Finding a chosen defect formation energy among point defects in crystals that contain beryllium

Question: which of 8 point defects in crystals that contain beryllium has a defect formation energy of 11.1 eV, within 0.4 eV? The defect formation energy is calculated for one candidate at a time, with SevenNet-0 in SevenNet 0.13.0.

Listed here: maximum shift of a host atom for every candidate, taken from earlier calculations.

```
candidate   crystal structure                                      defect  max. shift of a host atom (Å)
BeO                  wurtzite                Be vacancy, cell of 35 atoms                          0.175
Be4TeO7                 F-43m                Te vacancy, cell of 47 atoms                          0.030
Be2Hg5Te7                 R3m  Te vacancy (site 1 of 7), cell of 41 atoms                          3.564
Zn3BeO4                 I-42m  Zn vacancy (site 1 of 2), cell of 31 atoms                          0.198
MgZn2BeS4                 R3m                Mg vacancy, cell of 31 atoms                          0.176
Be2SiSnN4                 I-4                 N vacancy, cell of 31 atoms                          0.422
CsBe2BO3F2                R32           Cs interstitial, cell of 37 atoms                          0.581
LaBeSbO                P4/nmm         Be-on-Sb antisite, cell of 32 atoms                          0.205
```

Among point defects in crystals that contain beryllium, a larger maximum shift of a host atom mostly goes with a lower defect formation energy, according to earlier results. The choice follows this. First candidate: the Zn vacancy in Zn3BeO4, with a defect formation energy of 4.9 eV. The result lies below the target. The next candidate therefore has a smaller maximum shift of a host atom: the Be vacancy in BeO, at 0.175 Å, which gives 8.4 eV. The result is below target. Next comes the Te vacancy in Be4TeO7, whose maximum shift of a host atom is smaller at 0.030 Å, and it gives 13.7 eV. Nothing found. The rule and the results so far put the wanted maximum shift of a host atom between 0.030 Å and 0.175 Å. No candidate left untried lies in that window. Nearest was the Te vacancy in Be4TeO7, at 13.7 eV.